**Finding the biaxial strain in the (001) plane that gives AlIn3As4 (Cm) a chosen mean nearest-neighbour distance**

We want the mean nearest-neighbour distance of AlIn3As4 (Cm) to come to 2.529 Å, within 0.001 Å, and ask which biaxial strain in the (001) plane achieves this. The answer comes from PBEsol calculations in GPAW 26.7.0. The choice is restricted to -1.5, -1, -0.5 and 0 %, since these are the only settings at which a run can be made.

Our first calculation is made at −1 %. It gives 2.533 Å. So far the value is too high. Physics gives a clear hint here: stretching a crystal usually moves its atoms apart. Following that hint, we move to −1.5 % and obtain 2.528 Å. This result lies within the tolerance, which completes the search.